Screening crystals of space group C2 for a target band gap

Among 14 crystals of space group C2, one with a band gap of 3.323 eV, within 0.100 eV, is sought. Calculations with PBEsol in Quantum ESPRESSO are run one candidate at a time. The following table lists the candidates with their mean atomic mass, known beforehand.

\begin{tabular}{lr}
\hline
candidate & mean atomic mass (u) \\
\hline
Cs3RbO4 & 68.5 \\
Ti2Cr6CN3 & 38.5 \\
AlIn4SbAs2P2 & 82.0 \\
LiAlAs2O7 & 26.9 \\
TiC2O6 & 18.7 \\
In2CuAgTe2Se2 & 101.8 \\
HfTiO4 & 48.4 \\
CdHg2Te3 & 149.4 \\
AuAsP2Se7 & 80.6 \\
Na3Li2ReO6 & 30.4 \\
TaNb7C4N4 & 58.5 \\
ZrHf2Si2GeN8 & 49.2 \\
SbAsTe2Se & 106.2 \\
Al2GaIn5S8 & 59.6 \\
\hline
\end{tabular}

Among crystals of space group C2, a higher mean atomic mass mostly goes with a smaller band gap. This follows from earlier results and guides the search.

The search begins with Ti2Cr6CN3. Its band gap is 0.000 eV.

This is under the target. Next is LiAlAs2O7, with a lower mean atomic mass of 26.9 u. The result is 3.313 eV.

The value fits the target within the tolerance. The search ends after two runs.